Search over strain along [0001] under uniaxial stress for a given volume per atom of Mo5Si3 (P6_3/mcm)

Aim: find the strain along [0001] under uniaxial stress at which the volume per atom of Mo5Si3 (P6_3/mcm) reaches 14.41 Å³, within 0.01 Å³. Calculations with MACE-MPA-0 in MACE answer this. Runs are possible only at -3, -2, -1 and 0 %.

The first run, at -2 %, gives 14.35 Å³. The value so far is too low. Since stretching a crystal usually gives it more volume, the next setting is 0 %. It gives 14.47 Å³. A linear estimate from the last two runs gives about -1.0 %. The run is made at -1 %, the nearest setting. Result: 14.41 Å³. This is close enough. The search stops.